## Screening crystals of space group C2 for a required minimum direct gap

We look among 10 crystals of space group C2 for one with a minimum direct gap of 0.88 eV, to within 0.09 eV. Each candidate is calculated separately with PBEsol+D3(BJ) in GPAW. The structures used here were first relaxed with r2SCAN. The tabulated values were then calculated on those fixed structures.

We already have the mean atomic mass for all candidates, as listed here.

```
candidate	mean atomic mass (u)
Cu5Au3O4	81.1
GeSnO4	42.6
ZnGa4CdSe8	77.7
Tl3Cu5O4	82.9
Cu5Ag3O4	58.8
ZnAl4CdSe8	65.5
Cu2B2SeS3	40.5
Li4GeCO6	17.4
Li3Cu5O4	33.5
ZnIn4CdSe8	90.6
```

We rely on a trend seen earlier for crystals of space group C2: where the mean atomic mass is higher, the minimum direct gap is mostly smaller. This helps decide which candidate comes next.

The calculation for ZnAl4CdSe8, our first candidate, returns 2.05 eV.

To bring the value down toward the target, we try a higher mean atomic mass. ZnIn4CdSe8, at 90.6 u, gives 0.90 eV.

That result is within the tolerance, so this crystal is the one sought.